The aim here is to find which of 11 films that contain indium has a band gap of 1.44 eV within 0.08 eV, calculating the band gap with PBE in VASP 6.6.1 for one candidate at a time. Known from earlier work, the mean nearest-neighbour distance of each candidate appears in the table below.

| candidate | crystal structure | film | mean nearest-neighbour distance (Å) |
|---|---|---|---|
| LuInCu2(110) | Heusler | 9.3 Å | 2.80 |
| Al2In3As4P(11-20) | R3m | 4.2 Å | 2.49 |
| NbInO4(001) | P2/c | 5.2 Å | 1.92 |
| AlIn4P5(100) | Imm2 | 4.1 Å | 2.44 |
| Al3In2(111) | – | 12 Å, In at the surface | 2.86 |
| In3Fe2(001) | – | 12 Å, Fe at the surface | 2.58 |
| In2B5N7(110) | – | 9 Å, In at the surface | 1.65 |
| In2Se3(110) | Imm2 | 7.7 Å | 2.55 |
| In5AsP4(100) | I-4m2 | 8.5 Å | 2.57 |
| Ba2InBi(010) | Amm2 | 8.0 Å | 3.35 |
| GaInSb2(11-20) | R3m | 9.1 Å | 2.73 |

The choice of candidates was guided by a trend seen earlier for films that contain indium: where the mean nearest-neighbour distance is larger, the band gap is mostly smaller. Starting with Al2In3As4P(11-20), the calculation yields 1.78 eV. To bring the value down, the search moves to a larger mean nearest-neighbour distance and takes In3Fe2(001) (2.58 Å), which gives 0.00 eV. As the result falls short of the target, In2Se3(110), with a smaller mean nearest-neighbour distance of 2.55 Å, is calculated next and gives 1.49 eV. That matches 1.44 eV within the tolerance, so this crystal is the one being looked for.